Among 12 crystals that contain lead, a crystal is sought whose shear modulus is 23.1 GPa, to within 2.0 GPa. For this purpose the shear modulus is calculated candidate by candidate with MACE-MPA-0 using MACE.

From earlier calculations, the formation energy is known for each of the candidates. The table below gives these values.

```
candidate,formation energy (eV/atom)
Si8GePb3 (Cm),0.28
HfRuPb2O6 (P4/mmm),-1.89
Ge3PbO8 (C2/m),-1.51
SrZr2PbO6 (Fm-3m),-2.95
Zn2PbS3 (P-3m1),-0.46
YPbPSe (P4/mmm),-0.96
Si9Pb (I-4m2),0.13
SrSn2PbO6 (Amm2),-1.95
RuPbO4 (P-42_1m),-1.08
CaHf2PbO6 (P4/mmm),-3.05
Si6SnPb (P-42m),0.21
CoAuPb4 (I422),0.15
```

The selection makes use of the observation, from earlier results for crystals that contain lead, that a higher formation energy is mostly accompanied by a lower shear modulus.

The first candidate is Si9Pb, for which a shear modulus of 32.8 GPa is obtained.

This result is too high, so a crystal with a higher formation energy is taken next: Si8GePb3, with a formation energy of 0.28 eV/atom. It gives 23.9 GPa.

The result lies within the tolerance of the target, so this is the crystal that was looked for, and the search is concluded after two runs.